**VSnSe4 (P-3m1): density of states near the Fermi level against biaxial strain in the (0001) plane**

We search for the biaxial strain in the (0001) plane that brings the density of states near the Fermi level of VSnSe4 (P-3m1) to 0.565 states/eV per atom. The tolerance is 0.005 states/eV per atom. All runs use LDA in SIESTA 5.4.2. Before these calculations, the structures had been relaxed with PBE+D3(BJ). The runs are limited to 0, +0.75, +1.5 and +2.25 %.

The first run, at 0 %, gives 0.466 states/eV per atom. The first run at an extreme setting gave a value that was too low. This leaves settings on one side only. We therefore try +0.75 %. The result is 0.499 states/eV per atom. A linear estimate from the last two runs points to about +2.25 %. We run at +2.25 %, the closest setting available. The result is 0.566 states/eV per atom. The tolerance is met, so the search ends. It took three runs in total.